The question is which of 11 magnesium vacancies has a defect formation energy of 9.538 eV, within 0.300 eV. I calculate the defect formation energy with PBEsol in VASP 6.6.1, one candidate at a time.

For each candidate, the outward shift of the neighbours is known from earlier calculations:

| candidate | crystal structure | defect | mean outward shift of neighbours (Å) |
|---|---|---|---|
| MgZnSiO4 | Imma | Mg vacancy, cell of 27 atoms | 0.1 |
| Mg5CdO6 | C2/m | Mg vacancy (site 2 of 3), cell of 23 atoms | 0.1 |
| Mg2P2O7 | C2/m | Mg vacancy, cell of 32 atoms | 0.4 |
| CaMg5Te6 | Cm | Mg vacancy (site 3 of 5), cell of 23 atoms | 0.3 |
| MgZn3S4 | P3m1 | Mg vacancy, cell of 31 atoms | -0.1 |
| MgZnTe2 | P3m1 | Mg vacancy, cell of 35 atoms | -0.3 |
| MgZn | P6_3/mmc | Mg vacancy (6-fold site), cell of 35 atoms | -0.2 |
| Mg2TiGeO6 | R3 | Mg vacancy (site 2 of 2), cell of 39 atoms | 0.1 |
| Mg3Cu8Pd | P-4m2 | Mg vacancy (next to 12 Cu, 2 Mg and 2 Pd), cell of 23 atoms | 0.0 |
| Ca2Mg4Bi3As | P3m1 | Mg vacancy (site 1 of 4), cell of 29 atoms | -0.1 |
| MgSiAs2 | R-3m | Mg vacancy, cell of 51 atoms | 0.0 |

I picked the candidate using earlier results for magnesium vacancies, where the defect formation energy is mostly higher when the outward shift of the neighbours is larger.

I began with the Mg vacancy in Mg2TiGeO6. Its defect formation energy comes out as 8.973 eV.

That is too low, so the next candidate should have a larger outward shift of the neighbours. I chose the Mg vacancy in CaMg5Te6, whose outward shift of the neighbours is 0.3 Å. It gives 3.167 eV.

The rule of thumb fails for the Mg vacancy in CaMg5Te6, whose result is further from the target. I note that outward shift of the neighbours is not decisive and go on. Since the result is below the target, I picked a crystal with a larger outward shift of the neighbours: the Mg vacancy in Mg2P2O7, at 0.4 Å. It gives 9.358 eV.

That matches the target of 9.538 eV, and the search ends after three runs.